Finding the share of C replaced by Ge that gives SiC (P6_3mc) a chosen volume per atom

The question now is at which share of C replaced by Ge the volume per atom of SiC (P6_3mc) reaches 13.1 Å³, to within 0.6 Å³. I answer it with r2SCAN calculations in the unnamed plane-wave code. Runs are possible at 0, 25, 50, 75 and 100 %, and at no other settings.

The first run, at 50 %, gives 15.2 Å³. Too high, then. I do not yet know which way to move, so I try 100 %, which gives 21.3 Å³. Drawing a straight line through the last two results, I expect the target near 33 %. I take the closest available setting, 25 %, and get 13.4 Å³. That is within the tolerance, so I stop here.